# Finding the biaxial strain in the (001) plane that gives Al (fcc) a chosen c-axis product of resistivity and mean free path

This part searches for a value of the biaxial strain in the (001) plane that brings the c-axis product of resistivity and mean free path of Al (fcc) to 4.94 ×10⁻¹⁶ Ω m². Results within 0.01 ×10⁻¹⁶ Ω m² count as a match. The method is PBE+D4, and the program is VASP. Runs are possible only at the following settings: -1.5, -0.75, +0.75 and +1.5 %.

A first run is made at -0.75 %. It gives 4.99 ×10⁻¹⁶ Ω m². The first result is too high. It is not yet clear which way to go. To find out, a run at +1.5 % follows. It gives 5.18 ×10⁻¹⁶ Ω m². I drew a straight line through the last two results. It meets the target at about -1.34 %. The nearest setting is -1.5 %, which gives 4.93 ×10⁻¹⁶ Ω m². The result matches 4.94 ×10⁻¹⁶ Ω m² within the tolerance. So the search stops after three runs.